An electron affinity of 1.78 eV, to within 0.10 eV, is sought among 12 films that contain carbon. One candidate at a time is calculated with HSE06@PBE in GPAW 26.7.0. The calculations were performed on structures previously relaxed at the PBE level. For each candidate, the band gap from earlier calculations is given in the table below.

| candidate | crystal structure | film | band gap (eV) |
|---|---|---|---|
| MgC2(001) | I4/mmm | 8.4 Å | 3.983 |
| CaPbB4C4(100) | I422 | 8.1 Å | 0.844 |
| Ga2CS(11-20) | R3m | 8.8 Å | 1.470 |
| SrHfCO(11-20) | R3m | 3.4 Å | 1.253 |
| GeSiC2(110) | I-42d | 7.9 Å, H-capped | 3.189 |
| PbCO3(001) | Pnma | 4.3 Å | 4.846 |
| Si3GeC2(110) | C222_1 | 13.7 Å | 1.174 |
| SnCO4(100) | I-4 | 9.7 Å | 3.736 |
| KCaCO3F(11-20) | P-6m2 | 7.7 Å | 5.491 |
| NbGaC2(10-10) | P6_3mc | 5.9 Å | 0.581 |
| Cs2TeC2SN2(100) | – | 8 Å, Te at the surface | 4.344 |
| NaLiC2(100) | Imm2 | 4.1 Å | 4.852 |

Earlier results for films that contain carbon show that a larger band gap mostly goes with a smaller electron affinity. This is used to guide the choice of candidates.

For NaLiC2(100), the first candidate, an electron affinity of 0.78 eV is calculated. Too low a value calls for a smaller band gap, and SnCO4(100), with 3.736 eV, is calculated next, yielding 5.96 eV. By a straight line through the last two points, the target lies near a band gap of 4.637 eV. PbCO3(001), with 4.846 eV, comes closest and gives 2.12 eV. On the basis of the results obtained and the rule by which the search was guided, the wanted crystal is expected to have a band gap between 4.846 eV and 4.852 eV. No untried candidate falls within this range, and the search is therefore closed without a match. The closest result, 2.12 eV, was obtained for PbCO3(001).